# Determination of the strain along [100] under uniaxial stress at which Zr2TaN3 (I4/mmm) attains a specified volume per atom

Calculations with r2SCAN, carried out in VASP, were used to determine the strain along [100] under uniaxial stress at which the volume per atom of Zr2TaN3 (I4/mmm) equals 11.76 Å³ within 0.01 Å³. Calculations are available only at the following settings: 0, +1.5, +3 and +4.5 %.

The first run, at 0 %, gives 11.57 Å³. As stretching a crystal usually gives it more volume, and the value obtained so far was too low, the search continued with +3 %. The result was 11.69 Å³. A straight line through the last two runs reaches the target at about +4.8 %. The nearest available setting is +4.5 %, which gives 11.76 Å³. This is within the tolerance, and the search ends here.